# Finding the biaxial strain in the (100) plane that gives ZrTiPb2O6 (P4mm) the wanted minimum direct gap

We want to find the biaxial strain in the (100) plane at which ZrTiPb2O6 (P4mm) has a minimum direct gap of 2.52 eV, within 0.02 eV. The runs are done with PBEsol in VASP 6.6.1. Keep in mind that calculations are available only at -3, -2, -1 and 0 %, so the answer has to be one of these settings.

Starting at 0 %, we find 2.80 eV. Result of the first run, at an extreme setting: too high. Settings on one side are therefore excluded, and -1 % is run next. It gives 2.70 eV.

From the last two runs, a linear estimate gives roughly -2.8 %. The closest available choice is -3 %, where we find 2.34 eV. Fitting a straight line to the last two results suggests -2.0 %. Rounding to the nearest available setting, we run -2 % and get 2.52 eV. This meets the target of 2.52 eV within the tolerance, so no further runs are needed.